Among 15 crystals of space group P-4m2, we are looking for one with a mean nearest-neighbour distance of 2.075 Å, within 0.040 Å. We compute the mean nearest-neighbour distance for one crystal after another, using PBE in the unnamed plane-wave code. To guide the choice we have the mean atomic mass for all candidates, as listed here.

```
candidate    mean atomic mass (u)
AlBSb2                       70.3
Cs2Sn2I3Cl3                  99.0
MgMnS2                       35.8
Cd2Co3Cu3N2                  62.0
Hf3VO8                       59.5
ZnSnAs2                      83.5
La2GaNiSb4                  111.7
CuHgTeS                     105.9
WSiC2                        59.0
Zr2HfTiO8                    44.7
GaAlP2                       39.7
Si3C                         24.1
ZrHfS4                       66.3
GePb2C                      124.8
TiSiGe2                      55.3
```

Earlier results give a useful rule for crystals of space group P-4m2: where the mean atomic mass is higher, the mean nearest-neighbour distance is mostly larger as well. We let this guide the choice. We start with Cs2Sn2I3Cl3, and its mean nearest-neighbour distance comes out as 3.178 Å. Too high. Si3C, whose mean atomic mass is 24.1 u, is lower in mean atomic mass and gives 2.068 Å. That matches the target of 2.075 Å, and we can stop after two runs.